Calculations with r2SCAN+rVV10 in VASP 6.6.1 were used to find which of 12 crystals that contain titanium has an effective hole mass of 1.87 mₑ, within 0.04 mₑ. We calculated one candidate at a time. Before these calculations, the structures were relaxed with r2SCAN, which is a different method.

Previous calculations give the minimum direct gap of all candidates. They are summarised in the table that follows.

```
candidate	structure	minimum direct gap (eV)
Ti2NiPtGe2	P-4m2	0.739
TiC	P6_3mc	0.648
TiSi2GeO8	P3m1	5.058
HfTiPb2O6	P4/mmm	2.015
Ba3Ti2PbO9	Cmmm	2.142
PbTiO3	cubic perovskite	1.942
ZrHfTiO6	P3m1	2.367
Hf2TiO6	P-3m1	2.331
TiSnPb2O6	P4/mmm	2.179
Ti3SnPb2O9	P4/mmm	1.611
CaTiN2	P3m1	2.362
Ti2SnPb3O9	Cm	3.000
```

In earlier results for crystals that contain titanium, crystals whose minimum direct gap is larger mostly have a larger effective hole mass. We rely on this trend when selecting candidates.

CaTiN2 was calculated first and gave an effective hole mass of 0.71 mₑ. Since the value was below the target, we chose a crystal with a larger minimum direct gap. The choice was TiSi2GeO8, at 5.058 eV, which gave 1.89 mₑ. It is therefore the crystal that was looked for. The search required two runs.